### A worked search: the work function of films with (11-20) faces that contain phosphorus

Which of 10 films with (11-20) faces that contain phosphorus had a work function of 4.584 eV, within 0.050 eV? To find out, we calculated the work function of one candidate at a time, using PBEsol in Quantum ESPRESSO.

We began by looking up the mean nearest-neighbour distance of each candidate, which earlier calculations had already provided. These values are collected here.

| candidate | crystal structure | film | mean nearest-neighbour distance (Å) |
|---|---|---|---|
| CaIn2P2(11-20) | P6_3/mmc | 6.0 Å | 2.5617 |
| B5Sb2AsP2(11-20) | R3m | 5.2 Å | 1.9902 |
| NiMoP2(11-20) | P6_3/mmc | 8.3 Å | 2.2586 |
| Co2PBr(11-20) | P-6m2 | 9.6 Å | 2.2112 |
| WP(11-20) | WC type | 9.6 Å | 2.4198 |
| B2PN(11-20) | R3m | 4.3 Å | 1.6098 |
| MoP(11-20) | WC type | 9.6 Å | 2.4034 |
| Al2PN(11-20) | R-3m | 6.3 Å | 2.0122 |
| ZrMoP2(11-20) | P-6m2 | 8.2 Å | 2.4374 |
| NbP(11-20) | WC type | 9.9 Å | 2.4815 |

Our choice was guided by earlier results for films with (11-20) faces that contain phosphorus. In those, a larger mean nearest-neighbour distance had mostly come with a smaller work function.

The search started with B5Sb2AsP2(11-20). The calculation gave 5.281 eV.

The last value was too high, so we looked for a larger mean nearest-neighbour distance. With 2.4034 Å, MoP(11-20) fit, and it gave 4.612 eV.

That was close enough, and we had found the crystal we were after.